The density of AlN (wurtzite) is to reach 3.321 g/cm³ within 0.005 g/cm³. The biaxial strain in the (0001) plane needed is found by calculations with PET-MAD-S 1.6 in UPET 0.3.1. Calculations can be run at -1, -0.5, 0, +0.5 and +1 % and at no other settings.

First run at 0 % gives 3.270 g/cm³. The result is too low, and stretching a crystal usually lowers its density. The search therefore continues with -0.5 %, giving 3.294 g/cm³. A straight line through the last two runs reaches the target at about -1.06 %. The nearest available setting, -1 %, gives 3.319 g/cm³. The search is complete after three runs, as this result lies within tolerance.